### Si2GeO6 (C222): finding the strain along [001] under uniaxial stress that gives the wanted band gap

At which strain along [001] under uniaxial stress does the band gap of Si2GeO6 (C222) come to 4.186 eV, within 0.004 eV? We run LDA calculations in GPAW to find out. Before these calculations, PBE relaxes all crystal structures. We restrict the search to -2, -1, 0, +1 and +2 %, since the setup allows runs at these settings only.

At 0 %, the first calculation yields 4.159 eV.

Too low so far. To learn which way to go, we add a run at +2 %, which gives 4.082 eV.

Drawing a straight line through the last two results, we expect the target at about −0.7 %. The closest setting we can use is −1 %, which gives 4.176 eV.

We move in the right direction but fall short, so the next run is at −2 %, further on. It yields 4.187 eV.

That meets the tolerance, and the search for 4.186 eV ends here.

We interpolate between the runs and find that 4.186 eV exactly corresponds to about −1.91 %.